Question: at which thickness of a film with (11-20) faces does LiAlS2 (P3m1) reach a minimum direct gap of 3.37 eV, to within 0.03 eV? The answer comes from HSE03 calculations run in VASP. All geometries were relaxed with PBEsol first, and the values here were calculated on those. Runs exist for 5.6, 7.5, 9.4 and 11.3 Å and for no other settings.

At 5.6 Å, the first result is 3.80 eV.

An extreme setting was tried first. The value there is too high. Only one direction is left open. Setting 9.4 Å is run next. It yields 3.36 eV. That is within the tolerance, so the search stops here.